Search over 15 crystals that contain magnesium for a formation energy of -0.889 eV/atom, within 0.100 eV/atom. One LDA calculation per candidate, run in VASP.

Known volumes per atom of the candidates, from earlier calculations:

<table>
<tr><th>candidate</th><th>volume per atom (Å³)</th></tr>
<tr><td>Mg2CdHg2Se5 (I-4m2)</td><td>26.87</td></tr>
<tr><td>Mg2Cu3Au (R-3m)</td><td>14.54</td></tr>
<tr><td>Mg3BeHg3S7 (R3m)</td><td>22.00</td></tr>
<tr><td>Mg3SiTe (Pmmm)</td><td>25.82</td></tr>
<tr><td>MgAl2Ga2CdO8 (Imm2)</td><td>10.25</td></tr>
<tr><td>Mg2ScTaO6 (Fm-3m)</td><td>12.21</td></tr>
<tr><td>Mg2TiSn3O10 (Cm)</td><td>12.36</td></tr>
<tr><td>MgZnCd4Se6 (Pm)</td><td>25.98</td></tr>
<tr><td>Mg3MnTe4 (P-4m2)</td><td>31.19</td></tr>
<tr><td>MgGeSb2 (R3m)</td><td>30.94</td></tr>
<tr><td>MgGeAs2 (I-42d)</td><td>24.06</td></tr>
<tr><td>MgTiBi2O6 (R3)</td><td>12.01</td></tr>
<tr><td>Mg3ZnTe4 (P-43m)</td><td>31.11</td></tr>
<tr><td>MgTiPt2 (P4/mmm)</td><td>14.88</td></tr>
<tr><td>Mg2GaAgTe4 (I-42m)</td><td>30.68</td></tr>
</table>

Among crystals that contain magnesium, a larger volume per atom has mostly gone with a higher formation energy in earlier results. The search uses this to pick candidates.

The search starts at Mg2CdHg2Se5, which gives a formation energy of -0.671 eV/atom. Too high. Mg3SiTe, whose volume per atom is 25.82 Å³, is smaller in volume per atom and gives -0.168 eV/atom. Mg3SiTe went the wrong way despite its volume per atom, so the volume per atom alone does not decide. Continuing. To bring the value down, Mg3BeHg3S7 is chosen for its smaller volume per atom (22.00 Å³). Result: -0.855 eV/atom. This crystal is the one that was looked for, and the search ends.